Matching a chosen density within a set of crystals of space group Pm that contain sulfur

We want to find, among 10 crystals of space group Pm that contain sulfur, one with a density of 4.8 g/cm³ give or take 0.1 g/cm³. Each candidate is calculated in turn using SIESTA with PBE+D3.

The following table gives the mean atomic mass of each candidate, known before the search starts.

\begin{tabular}{lr}
\hline
candidate & mean atomic mass (u) \\
\hline
Al8Te3Se3S2 & 56.2 \\
Ga3In5Se5S3 & 79.6 \\
In8Te3Se3S2 & 100.1 \\
Zn3HgS4 & 65.6 \\
Cd3HgSeS3 & 89.1 \\
Sb4SeS3I4 & 97.5 \\
Mg4TeS3 & 40.1 \\
Sb4Se3SI4 & 105.3 \\
Mg8TeSeS6 & 37.1 \\
Ga8Te3Se3S2 & 77.6 \\
\hline
\end{tabular}

The search draws on a trend seen in earlier results for crystals of space group Pm that contain sulfur: a higher mean atomic mass mostly comes with a higher density.

For Mg8TeSeS6, the first candidate, we get 2.5 g/cm³. Below target. Going to a higher mean atomic mass, we calculate Cd3HgSeS3 (89.1 u) and get 5.6 g/cm³. A linear estimate from the last two results points to a mean atomic mass of roughly 75.7 u. We take Ga8Te3Se3S2, at 77.6 u the nearest one left, and obtain 4.7 g/cm³. The result lies within the tolerance, which makes this crystal the answer.